**Finding the share of Hf replaced by Zr that gives HfO2 (P2_1/c) a chosen lattice parameter a**

The question here is at which share of Hf replaced by Zr the lattice parameter a of HfO2 (P2_1/c) reaches 5.159 Å, within 0.004 Å. We answer it with SevenNet-0 calculations in SevenNet. The list of possible settings is short: 0, 25, 50, 75 and 100 %. Nothing outside that list can be run.

The first run is at 25 %, and it gives 5.147 Å.

That is too low, and from one run we can't tell which way to go. So we try 50 % as well, which gives 5.168 Å. No setting hits the target here. The neighbours 25 % and 50 % bracket 5.159 Å, yet both miss by more than the tolerance. The nearest result comes from 50 %, at 5.168 Å, and a straight line between the two puts the crossing near 39 %.